Among 8 crystals of space group Ccce, which one reaches a lattice parameter c of 6.18 Å within 0.01 Å? The lattice parameter c is calculated for a single candidate at a time, using r2SCAN in VASP 6.6.1.

The mean atomic mass of each candidate is already known and is listed below.

```
candidate	mean atomic mass (u)
AgSn4	116.54
PdSn4	116.25
AuSb4	136.80
NiSn4	106.71
In4Au	131.25
Mg4Pd	40.73
PtSn4	133.98
PtSb4	136.42
```

To choose the next candidate, we rely on a trend seen in earlier results for crystals of space group Ccce: a higher mean atomic mass mostly comes with a larger lattice parameter c.

The first candidate is AgSn4, and its lattice parameter c comes out as 6.49 Å. The result is above the target, so we pick a crystal with a lower mean atomic mass. Mg4Pd, at 40.73 u, gives 6.18 Å. So this is the crystal in question, and no further candidates need to be checked.